# Finding a crystal with a target effective hole mass among crystals that contain bismuth

Here we search among 9 crystals that contain bismuth for a crystal with an effective hole mass of 0.7 mₑ, give or take 0.1 mₑ. Each candidate is calculated separately with r2SCAN+D4 in VASP. Before we start, it helps to look at what earlier calculations tell us. The following table gives the band gap for each candidate.

```
candidate    structure  band gap (eV)
Bi4SeS3Cl4          Pm            2.1
Mg3Bi2S2Cl8       C2/m            2.3
LiBiO2            P4mm            1.8
Bi2Se3            R-3m            0.7
BiSbSe3            R3m            0.4
BiSeCl            Pnma            2.0
Hg3Bi2S2Cl8       C2/m            3.4
BiSBr             Pnma            2.3
BiSbTe3           P2/m            0.5
```

Earlier work on crystals that contain bismuth shows a trend that helps here, since a larger band gap tends to come with a larger effective hole mass. Following this trend, we can pick the next candidate more sensibly.

To get started, we calculate Bi2Se3 and obtain 0.3 mₑ.

That falls short of the target, so we move to a larger band gap and calculate LiBiO2 (1.8 eV). The result is 0.7 mₑ.

That is close enough to 0.7 mₑ, which makes this crystal the one we wanted. We needed two runs to find it.